Calculations with PBE+D3(BJ) in VASP 6.6.1 were used to find the pressure at which TiSe2 (CdI2 type) attains a c-axis product of resistivity and mean free path of 46.3 ×10⁻¹⁶ Ω m², within 0.3 ×10⁻¹⁶ Ω m². Calculations can be performed only at the following settings: 0, 0.5, 1, 1.5 and 2 GPa.

The first run, at 2 GPa, gave 44.8 ×10⁻¹⁶ Ω m². With the first run placed at the end of the range and its value found to be too low, the settings on one side were excluded. The calculation at 1.5 GPa followed and gave 46.4 ×10⁻¹⁶ Ω m². This lies within the tolerance, and the search was ended after two runs. Interpolation between the runs places exactly 46.3 ×10⁻¹⁶ Ω m² at about 1.531 GPa.